## Which pressure gives HfNbN2 (P-6m2) the wanted volume per atom

I search for the pressure at which the volume per atom of HfNbN2 (P-6m2) comes to 10.500 Å³, accepting a deviation of 0.030 Å³. Each run is a PET-MAD-S 1.6 calculation in UPET. I can only carry out calculations at 0, 5, 10 and 15 GPa and at no other setting.

The first run, at 10 GPa, gives 10.652 Å³.

So far the value is too high. From physics, pressure lowers the volume per atom. I therefore continue with 15 GPa, and the result is 10.482 Å³.

With this I have met the target of 10.500 Å³ after two runs.

If I interpolate between the runs, the value 10.500 Å³ falls at about 14.47 GPa.